### HfPbSO2 (P4/mmm): adjusting pressure to obtain a required volume per atom

The aim is to find the pressure at which HfPbSO2 (P4/mmm) attains a volume per atom of 17.03 Å³ (tolerance 0.09 Å³). Calculations with PBE in Quantum ESPRESSO 7.5 are used to answer this. The runs were restricted to 0, 5, 10 and 15 GPa, and no other settings can be evaluated.

The run at 0 GPa returns 17.81 Å³. At this stage the result is too high. It is known that pressure lowers the volume per atom. The search therefore moves to 10 GPa, where the value is 16.51 Å³. On a linear estimate from the last two runs, about 6.0 GPa is required. The run at 5 GPa, closest to this, gives 17.09 Å³. With this result inside the tolerance, the search stops.